The question addressed here is what strain along [11-20] under uniaxial stress gives WMoTe2SeS (P3m1) a minimum direct gap of 0.86 eV, within 0.01 eV. It is answered by a sequence of LDA calculations in GPAW 26.7.0. Relaxation of the crystal structures had been carried out beforehand with rev-vdW-DF2. Calculations are available only at the following settings: -1.6, -0.8, 0, +0.8 and +1.6 %.

At 0 %, the initial calculation yields 0.83 eV.

This is below the target. Since a single run does not show which direction to take, a second run is made at +1.6 %. It gives 0.77 eV.

Linear estimation from the two latest results suggests a setting of about -0.80 %. The nearest one available, -0.8 %, returns 0.86 eV.

The result is within the tolerance, so no further run is needed. In total, three runs were made.

The table that follows gathers all of the runs described above, in their original order.

| strain (%) | minimum direct gap (eV) |
|---|---|
| 0 | 0.83 |
| 1.6 | 0.77 |
| -0.8 | 0.86 |